Finding the pressure that gives Ba2ZrRuO6 (P4/mmm) a target lattice parameter a

At what pressure does Ba2ZrRuO6 (P4/mmm) reach a lattice parameter a of 4.081 Å, within 0.002 Å? I worked it out with r2SCAN calculations in the unnamed plane-wave code. My runs are limited to 0, 1.5, 3, 4.5 and 6 GPa, with nothing in between.

I started at 0 GPa and got 4.114 Å. The current value is too high. I went to 3 GPa because pressure usually shortens the lattice parameters, and that run returned 4.090 Å. A linear estimate from the last two runs gives roughly 4.1 GPa, so the next run was at 4.5 GPa, the closest I can do, with 4.080 Å. This is close enough to 4.081 Å, so no further runs were needed.

To sum up, here is each run in the sequence I carried them out:

```
pressure (GPa),a (Å)
0,4.114
3,4.090
4.5,4.080
```